## Tuning the Fermi velocity of TiN (rock salt) through the strain along [001] under uniaxial stress

The goal is to find the strain along [001] under uniaxial stress at which the Fermi velocity of TiN (rock salt) comes to 7.206 ×10⁵ m/s, give or take 0.007 ×10⁵ m/s. The tool for this is PBEsol, run in VASP. The calculations could be run only at -0.8, 0, +0.8 and +1.6 %.

The search begins at 0 %, which gives 7.320 ×10⁵ m/s. So far the value is too high. To learn which way to move, we also run at +1.6 %. That gives 7.204 ×10⁵ m/s. That is within the tolerance, so the search ends here. By interpolation, the value would hit 7.206 ×10⁵ m/s exactly at roughly +1.572 %.